On the band gap of crystals that contain calcium and the search for a target value

We search 8 crystals that contain calcium for a band gap of 2.63 eV, allowing a tolerance of 0.10 eV. Each candidate is treated individually with VASP 6.6.1 at the HSE06 level. Prior to these calculations, all structures had been relaxed using PBEsol.

Known values of mean atomic mass for the candidates are given below.

```
candidate             mean atomic mass (u)
CaMg2BiP (P3m1)                      65.73
CaCu2SnSe4 (I-42m)                   75.22
CaMnAsF (P4/nmm)                     47.23
CaCuBi (Pnma)                       104.20
BaSr2CaZr4O12 (Imm2)                 45.48
CaTi2PbO6 (P4/mmm)                   43.90
NaCaHfNbO6 (F-43m)                   43.05
CaMgAsBr (Pmm2)                      54.80
```

Earlier results for crystals that contain calcium show that those with a higher mean atomic mass mostly have a smaller band gap. This tendency guides the choice of candidates.

1. The first candidate is CaMgAsBr, with a calculated band gap of 1.83 eV.
2. The value lies below the target. The next candidate, CaTi2PbO6, has a lower mean atomic mass of 43.90 u and gives 2.69 eV.

Its result meets the target of 2.63 eV, so this is the crystal that was looked for.